### Pd3Pt3Si2Ge (P-62m): solving for the biaxial strain in the (0001) plane that yields a given density

At what biaxial strain in the (0001) plane does Pd3Pt3Si2Ge (P-62m) reach a density of 12.68 g/cm³, to within 0.01 g/cm³? To find out, we run r2SCAN calculations in GPAW at several settings. Only the following settings are available for runs: 0, +1.2, +2.4 and +3.6 %.

We start at 0 % and get 12.82 g/cm³. The result so far is too high. Since stretching a crystal usually lowers its density, the next run moves to +2.4 %, which gives 12.71 g/cm³. A straight line through the last two runs reaches the target at about +3.1 %. The nearest available setting is +3.6 %, which gives 12.68 g/cm³. Since the value is within the tolerance, the workflow stops at this point.